## Finding the biaxial strain in the (001) plane that gives TiSi2C3 (I-4m2) the wanted volume per atom

Task: find the biaxial strain in the (001) plane at which the volume per atom of TiSi2C3 (I-4m2) reaches 11.554 Å³, within 0.020 Å³. We answer this with PBEsol calculations in Quantum ESPRESSO. Only the settings 0, +1, +2 and +3 % can be used for the runs.

First we calculate at 0 %. This gives 11.188 Å³. The current value is too low. Because stretching a crystal usually gives it more volume, the next setting is +2 %. This run gives 11.435 Å³. We draw a straight line through the last two results. It meets the target at about +3.0 %. We run at +3 %, the closest setting we have, and get 11.549 Å³. This lies within the tolerance. The search took three runs.

For reference, the table below lists the runs in the order in which they were carried out.

```
strain (%),volume per atom (Å³)
0,11.188
2,11.435
3,11.549
```